Finding a crystal with a given band gap among crystals that contain indium

Calculations with PBEsol in the unnamed plane-wave code were run on 10 crystals that contain indium, one at a time, to find one whose band gap reached 1.96 eV within 0.03 eV.

The shortest interatomic distance of each candidate was already known from earlier calculations:

```
candidate               shortest distance (Å)
InPt3 (Cu3Au type)                      2.824
InS (Pnnm)                              2.517
InAgSe2 (chalcopyrite)                  2.606
InP (Pm-3n)                             2.560
InAs (zinc blende)                      2.636
InSb (wurtzite)                         2.820
TlInTe2 (I4/mcm)                        2.827
InPd (CsCl type)                        2.813
InHO2 (Pnnm)                            1.216
InSb (rock salt)                        3.017
```

Among crystals that contain indium, a larger shortest interatomic distance had mostly gone with a smaller band gap in earlier results. The search was steered by this.

1. A first calculation on InSb (wurtzite) gave a band gap of 0.00 eV.
2. Too low, so a crystal with a smaller shortest interatomic distance was taken next: InHO2 (shortest interatomic distance 1.216 Å). It gave 1.98 eV.

That matched the target of 1.96 eV within the tolerance, and the search among crystals stopped here.